Band gap of Cd5SeS4 (R3m) as a function of pressure

We look for the pressure at which Cd5SeS4 (R3m) has a band gap of 0.764 eV. A deviation of up to 0.010 eV is accepted. Each run is a PBE calculation with VASP. Runs can be done at 0, 2, 4 and 6 GPa and nowhere else. Any answer has to come from one of these settings.

The search begins at 2 GPa, with a result of 0.742 eV. We are below the target. With one point the direction is unclear, so the next run is at 4 GPa. It yields 0.801 eV. The target of 0.764 eV lies between the results for 2 GPa and 4 GPa. These two settings are neighbours. Neither result falls within the tolerance. The nearest is 2 GPa, at 0.742 eV. A linear estimate puts the matching setting at about 2.7 GPa.